**A target longitudinal speed of sound among crystals that contain fluorine**

Among 14 crystals that contain fluorine, we look for one whose longitudinal speed of sound is 2.8 km/s, allowing 0.1 km/s. Each candidate's longitudinal speed of sound is calculated in turn using PBEsol in VASP 6.6.1.

Each candidate has already had its mean nearest-neighbour distance calculated, and these earlier results are summarised below.

| candidate | structure | mean nearest-neighbour distance (Å) |
|---|---|---|
| Cs3HF2 | Immm | 2.98 |
| CaIF | P4/nmm | 2.65 |
| BaSrF4 | P4/nmm | 2.56 |
| CsKPdF6 | F-43m | 2.18 |
| AgHF2 | R-3m | 1.47 |
| PbIF | P4/nmm | 2.80 |
| SrIF | P4/nmm | 2.79 |
| MgPdF6 | R-3 | 1.92 |
| CaSiF6 | Fm-3m | 1.77 |
| GaF3 | R-3c | 1.90 |
| K2MgF4 | I4/mmm | 2.17 |
| CsGeF3 | R3c | 2.11 |
| MgCdF4 | Cmmm | 2.04 |
| LiSbF6 | Fm-3m | 1.92 |

Within crystals that contain fluorine, those with a larger mean nearest-neighbour distance have in earlier results mostly shown a lower longitudinal speed of sound, so the mean nearest-neighbour distance serves as a guide when choosing among the candidates.

Beginning with PbIF, we find a longitudinal speed of sound of 2.2 km/s. Since the result is below the target, we turn to a crystal with a smaller mean nearest-neighbour distance, namely CaIF (2.65 Å). It gives 3.1 km/s. The linear estimate from the last two results is a mean nearest-neighbour distance of roughly 2.70 Å. Among those left, SrIF, at 2.79 Å, is nearest, and its calculation gives 2.8 km/s. This is the crystal we were looking for, so the search ends here after three runs.